Calculations with PBEsol in the unnamed plane-wave code are used to determine the thickness of a film with (11-20) faces at which the electron affinity of Mg2Zn2SeS3 (P3m1) comes to 3.30 eV, within a tolerance of 0.01 eV. The calculations, however, can only be carried out at 3.9, 5.9, 7.9 and 9.9 Å, and at no other settings.

A first calculation at 9.9 Å returns 3.43 eV. An extreme setting was used for the first run, and the value it produced is too high. This leaves settings on one side only, and the natural next step is 7.9 Å. That run gives 3.42 eV. The last step went the right way but not far enough, so the next run is at 3.9 Å, further on. It gives 3.22 eV. With the target enclosed by the runs at 3.9 Å and 7.9 Å, the next choice is 5.9 Å, between these two settings. There the result is 3.30 eV. This meets the target of 3.30 eV within the tolerance, and so the search is finished.